The question is which of 11 crystals that contain iridium comes within 0.5 g/cm³ of a density of 13.7 g/cm³. Calculations with PBE in VASP 6.6.1 check one candidate at a time. The mean atomic mass of every candidate is already known:

| candidate | mean atomic mass (u) |
|---|---|
| IrGeF6 (Fm-3m) | 47.35 |
| Ir2B (I4_1/amd) | 131.75 |
| Ir3Sn (P-4m2) | 173.84 |
| Co2Ir (antifluorite) | 103.36 |
| Rb3Ir (Cu3Au type) | 112.16 |
| IrF (P4/mmm) | 105.61 |
| NaIrRe4 (F-43m) | 160.01 |
| Pt3Ir4 (P-3m1) | 193.45 |
| IrSi2Ge2 (P3_121) | 78.73 |
| Ir4Mo (P6/mmm) | 172.97 |
| IrRuSi3 (P4/mmm) | 75.51 |

In crystals that contain iridium, a higher mean atomic mass usually comes with a higher density, according to earlier results. The search relies on this. The first candidate is IrGeF6, with a density of 4.9 g/cm³. That is too low, so the next candidate has a higher mean atomic mass: Ir2B, at 131.75 u. It gives 17.6 g/cm³. A linear estimate points to a mean atomic mass of roughly 105.83 u. The closest remaining candidate is IrF, with 105.61 u. It yields 13.6 g/cm³. This crystal meets the target of 13.7 g/cm³. The search ends after three runs.